Here we look for a biaxial strain in the (0001) plane that brings the in-plane stress of ZnS (P3m1) to 2.0 GPa. The tolerance is 0.4 GPa. The runs use PET-OMat-S in UPET 0.3.1. Pick from -2.4, -1.2, +1.2 and +2.4 %. Those are the only settings we can run.

We start at −2.4 %. The result is −3.8 GPa.

With the value too low, we look to what we know: more stretching needs more tensile stress. This points to −1.2 %, which gives −1.8 GPa.

A straight line through the last two runs reaches the target at about +1.1 %. The nearest available setting is +1.2 %. It gives 1.7 GPa.

The search ends here, after three runs, since this result meets the target within the tolerance.